A crystal with a set minimum direct gap, sought among crystals of two elements

We look among 9 crystals of two elements for one with a minimum direct gap of 4.42 eV, within 0.10 eV. The candidates are calculated one after the other with GLLB-SC, using GPAW 26.7.0. The calculations use structures that had previously been relaxed with r2SCAN+D3(BJ). The candidates, with their known mean atomic mass, are listed in the following table.

| candidate | mean atomic mass (u) |
|---|---|
| Li2S (rutile) | 15 |
| TeI (Aea2) | 127 |
| TeI2 (rutile) | 127 |
| TeBr2 (rutile) | 96 |
| TeCl2 (rutile) | 66 |
| Bi2O3 (Fd-3m) | 93 |
| InTe (R3m) | 121 |
| CS2 (rutile) | 25 |
| Sb2O3 (Fd-3m) | 58 |

Earlier results for crystals of two elements show that those with a higher mean atomic mass mostly have a smaller minimum direct gap. This guides the choice of the next candidate.

The first candidate is TeCl2, whose minimum direct gap comes out as 1.96 eV. As the result lies below the target, the next choice is Li2S, with a lower mean atomic mass of 15 u. It gives 5.49 eV. The last two results, taken on a straight line, point to a mean atomic mass of about 30 u. We therefore take CS2, whose mean atomic mass of 25 u is nearest, and obtain 4.45 eV. This crystal meets the requirement, and the search is complete.